Screening crystals that contain gallium by transverse speed of sound

The goal is a transverse speed of sound of 3.140 km/s, within 0.100 km/s. The candidates are 11 crystals that contain gallium. We calculate them one after the other with PBEsol, using the unnamed plane-wave code.

For every candidate, the mean atomic mass is known in advance. Here it is.

```
candidate             mean atomic mass (u)
Sc2Ga4FeGe2 (I4/mmm)                  63.3
Ga2SbAsN2 (P3m1)                      60.7
MnGaCo2 (Heusler)                     60.6
AlGa2In3As6 (P3m1)                    80.0
Ga2Ni9Ge (P-3m1)                      61.7
MgGaInS4 (R3m)                        48.2
Sc2GaN3 (P4/mmm)                      33.6
Ga5AsP3N (R3m)                        53.0
Ti3GaC2 (P6_3/mmc)                    39.6
GaAs (zinc blende)                    72.3
AlGa2Au3O6 (C2/m)                     71.1
```

Earlier results for crystals that contain gallium show a pattern. Those with a higher mean atomic mass mostly have a lower transverse speed of sound. This guides our choice.

The search begins with MnGaCo2, which gives 3.256 km/s.

The result is too high, so we go to a higher mean atomic mass. The next candidate is Ga2Ni9Ge (mean atomic mass 61.7 u). We get 3.086 km/s.

This is the crystal we were looking for.